Strain along [100] under uniaxial stress and the uniaxial stress of Al3GaIn2N6 (Cm)

For Al3GaIn2N6 (Cm), the strain along [100] under uniaxial stress is sought at which the uniaxial stress equals -2.99 GPa, with a tolerance of 0.60 GPa. The values are obtained from calculations with PET-MAD-S 1.6+D3(BJ) in UPET 0.3.1. For this purpose, computations are limited to the values -2.4, -1.2, +1.2 and +2.4 %.

The first run, at -2.4 %, gives -5.99 GPa. It is known that more stretching needs more tensile stress. As the value at this stage is too low, the search proceeds to +1.2 %, which gives 3.03 GPa. A straight line fitted to the last two values meets the target at approximately -1.2 %. The run at -1.2 %, the setting closest to this estimate, returns -2.96 GPa. The target is thereby reached within the tolerance, and the search closes after three runs.

The complete set of runs is given in the table below, in chronological order.

```
strain (%)  uniaxial stress (GPa)
-2.4                        -5.99
1.2                          3.03
-1.2                        -2.96
```